# Finding the strain along [1-100] under uniaxial stress that gives a target transverse strain for HfTaVS6 (P3m1)

Calculations with PBE+D3(BJ) in VASP were used to find the strain along [1-100] under uniaxial stress at which the transverse strain of HfTaVS6 (P3m1) is -0.21 %, within 0.04 %. The setting can only take the values -2, -1, +1 and +2 %.

A first run at +2 % yields -0.35 %. The value so far is too low. Since a crystal that is stretched in one direction usually shrinks across it, the next setting to try is -1 %, which gives 0.18 %. A straight-line estimate through the last two runs gives about +1.2 %. Running the nearest setting, +1 %, yields -0.18 %. This meets the target within the tolerance. Total: three runs.